The aim is to find which of 13 crystals of four elements has a bulk modulus of 161 GPa to within 9 GPa. Candidates are taken one at a time and calculated with PET-MAD-S 1.6 in UPET 0.3.1.

The table below gives the mean nearest-neighbour distance for each candidate, taken from earlier calculations.

| candidate | mean nearest-neighbour distance (Å) |
|---|---|
| Nb2V2CN3 (Cmmm) | 2.1103 |
| HfW3Si6Ge2 (Cm) | 2.6158 |
| Nb2WCN2 (P3m1) | 2.2002 |
| Al3SbPN (P3m1) | 2.1820 |
| CdHg2Te2S (P3m1) | 2.7058 |
| Al3Ga3As4P2 (Cm) | 2.4040 |
| AlGaInN3 (Cm) | 1.9462 |
| AlInBP3 (Cm) | 2.1552 |
| MgHg7Se2S6 (P3m1) | 2.5628 |
| Al4Sb2AsP (Cm) | 2.4857 |
| Ti2VCN2 (Imm2) | 2.0899 |
| K2MgCl2F2 (I4/mmm) | 2.2451 |
| Zr2Hf2CN2 (I-4m2) | 2.2537 |

In crystals of four elements, as earlier results show, the bulk modulus mostly decreases as the mean nearest-neighbour distance becomes larger. This served as our guide in the search.

Our first candidate, Ti2VCN2, gives a bulk modulus of 266 GPa. The result is above the target. We therefore pick Al3Ga3As4P2, whose mean nearest-neighbour distance is larger at 2.4040 Å, and obtain 70 GPa. A straight-line estimate through the latest two results gives a mean nearest-neighbour distance of about 2.2582 Å. Of the candidates not yet calculated, Zr2Hf2CN2 lies nearest, at 2.2537 Å, and yields 183 GPa. After three runs, the search ends without a match. The results so far and the rule that guided the search both point to a wanted crystal with a mean nearest-neighbour distance between 2.2537 Å and 2.4040 Å, but none of the candidates not yet tried falls in that range. The closest result was that of Zr2Hf2CN2, at 183 GPa.